**Finding the pressure at which LiAgSi2B2 (P-3m1) has the desired volume per atom**

Calculations with PBE, run in GPAW 26.7.0, are used to find the pressure that gives LiAgSi2B2 (P-3m1) a volume per atom of 13.35 Å³ within 0.05 Å³. The available settings are limited to 0, 1.5, 3, 4.5 and 6 GPa, and no runs can be made at other values.

The first run, at 0 GPa, gives 13.64 Å³.

As pressure lowers the volume per atom, and the present result is too high, the setting 3 GPa lies on the appropriate side. Its run gives 13.13 Å³.

A straight line through the last two runs reaches the target at about 1.7 GPa. The nearest setting available is 1.5 GPa, which gives 13.37 Å³.

This result, 13.37 Å³ at 1.5 GPa, meets the target of 13.35 Å³. The search ends after three runs.